The target was an effective hole mass of 2.015 mₑ, within 0.100 mₑ, and the candidates were 13 crystals that contain silicon. I calculated them one at a time with PBEsol in VASP. The table below lists the minimum direct gap of each candidate, taken from earlier calculations.

| candidate | minimum direct gap (eV) |
|---|---|
| Zr2SiSnO8 (Cmm2) | 2.792 |
| HfCdSi2O7 (C2) | 3.788 |
| HfSi2SnO8 (Imm2) | 2.852 |
| Mg4Si3GeN8 (P1) | 4.028 |
| ZrSiO4 (Pmc2_1) | 4.857 |
| TiSi3O8 (C2/m) | 1.705 |
| Zr2HfSiO8 (P2/m) | 2.518 |
| SiGeSn2O8 (I-4m2) | 1.643 |
| Zn2SiGeAs4 (I-4) | 0.606 |
| Mg2SiSnN4 (I-4) | 2.415 |
| HgSiH2O4 (Pmc2_1) | 0.819 |
| Si9C (I-4) | 0.982 |
| ZrHfSi2Se8 (I-4m2) | 0.904 |

I relied on a trend seen in earlier results for crystals that contain silicon: a larger minimum direct gap mostly came with a larger effective hole mass.

The first candidate was ZrHfSi2Se8, and its effective hole mass came out as 0.833 mₑ.

The result was below the target, so the next candidate needed a larger minimum direct gap. I chose Zr2SiSnO8 (2.792 eV), which gave 2.019 mₑ.

With this crystal inside the tolerance, the search was complete after two runs.